# Picking one of the films with (11-20) faces by its electron affinity

I looked for a crystal among 13 films with (11-20) faces whose electron affinity is 3.83 eV to within 0.05 eV, computing one at a time with LDA in VASP.

Previous calculations provide the band gap for each candidate, listed below.

| candidate | crystal structure | film | band gap (eV) |
|---|---|---|---|
| CsICl2(11-20) | R-3m | 15.0 Å | 2.009 |
| Sr2CaF6(11-20) | P-3m1 | 5.9 Å | 5.496 |
| InAlSb2(11-20) | R3m | 8.9 Å | 0.713 |
| Ga2GeTe(11-20) | R3m | 8.3 Å | 0.497 |
| ScInCu2O4(11-20) | P-3m1 | 4.8 Å | 0.512 |
| AlInAsP(11-20) | R3m | 10.1 Å | 0.813 |
| Al3GaAsP3(11-20) | R3m | 3.9 Å | 1.960 |
| In3As2N(11-20) | P3m1 | 6.0 Å | 0.319 |
| MgGeO3(11-20) | R-3 | 9.8 Å | 2.701 |
| Be2Cd2HgTe5(11-20) | R3m | 4.3 Å | 2.099 |
| CdPbTe2(11-20) | R-3m | 4.4 Å | 0.921 |
| GaAlSb2(11-20) | R3m | 4.3 Å | 1.146 |
| GaAgO2(11-20) | P3m1 | 6.2 Å | 0.850 |

The choice uses a trend from earlier results for films with (11-20) faces: where the band gap is larger, the electron affinity is mostly smaller. Be2Cd2HgTe5(11-20) goes first and gives an electron affinity of 3.51 eV. Too low. A smaller band gap should help, so the next candidate is Al3GaAsP3(11-20), with a band gap of 1.960 eV. It gives 4.03 eV. Too high. A larger band gap should help, so CsICl2(11-20) (2.009 eV) comes next and yields 3.83 eV. So this one matches 3.83 eV, and the search ends here.